# Screening of crystals that contain gallium for a target band gap

Among 13 crystals that contain gallium, one with a band gap of 0.660 eV, within 0.100 eV, is sought. The band gap is calculated for one candidate at a time at the LDA level with VASP. Prior to these calculations, all structures were relaxed with r2SCAN. For every candidate, the mean atomic mass is already available and is listed below.

```
candidate,mean atomic mass (u)
Cr4GaTl (P4/nmm),80
LaLuGa2O6 (I-42m),55
Ga4Sb3As (Cm),90
Al2GaInSbP3 (P1),57
GaN (R3m),42
LiGaPdCl6 (P-31c),44
AlGa2InSb4 (R3m),96
Hf3Ga2 (P4/mbm),135
ZnGa2SiN4 (I-42m),36
Sc8Al2GaInN12 (P-1),32
CaGaAsO (P6_3mc),50
AlGa3InP5 (R3m),51
ScZrGa2Ge2 (Amm2),70
```

Among crystals that contain gallium, a smaller band gap has mostly been found together with a higher mean atomic mass in earlier work. The selection is guided accordingly. AlGa3InP5 is calculated first and gives 1.071 eV. Since this result is too high, a crystal with a higher mean atomic mass is selected next: Al2GaInSbP3, with 57 u, which gives 0.563 eV. The target of 0.660 eV is thus met by this crystal, and no further candidates were examined.